Our aim is a crystal with a maximum zone-centre phonon frequency without LO shift of 180.6 cm⁻¹, within 30.0 cm⁻¹, among 17 crystals of space group I4/mmm. We calculate candidates one after the other with AM05 in SIESTA.

For each candidate, the mean nearest-neighbour distance is already known from earlier calculations:

| candidate | mean nearest-neighbour distance (Å) |
|---|---|
| BaAl4 | 2.83 |
| YSc2InN4 | 2.31 |
| CaAl2 | 2.91 |
| AlCd2 | 2.83 |
| InNi3 | 2.57 |
| Li2SiN2 | 1.81 |
| WSi2 | 2.60 |
| Sn5Te4S | 3.04 |
| NaGa4 | 2.68 |
| Cu2PbS2 | 2.53 |
| LaPd2P2 | 2.53 |
| LaFe2As2 | 2.48 |
| AlPt2 | 2.59 |
| Na2NiO2 | 1.95 |
| YSc2N3 | 2.21 |
| Sc2SeO2 | 2.27 |
| Hf2Ag | 2.96 |

Among crystals of space group I4/mmm, a larger mean nearest-neighbour distance mostly goes with a lower maximum zone-centre phonon frequency without LO shift, according to earlier results. The search uses this to pick candidates. The first candidate is AlCd2, and its maximum zone-centre phonon frequency without LO shift comes out at 245.3 cm⁻¹. The last value lies above the target, so the next candidate needs a larger mean nearest-neighbour distance. We choose CaAl2 (2.91 Å), which gives 274.3 cm⁻¹. The result for CaAl2 moves away from the target, against the rule of thumb, so mean nearest-neighbour distance does not decide everything. We continue the search. We are above the target and move to a larger mean nearest-neighbour distance: Sn5Te4S, at 3.04 Å, yields 177.9 cm⁻¹. This crystal is the one the search looks for, so it ends here.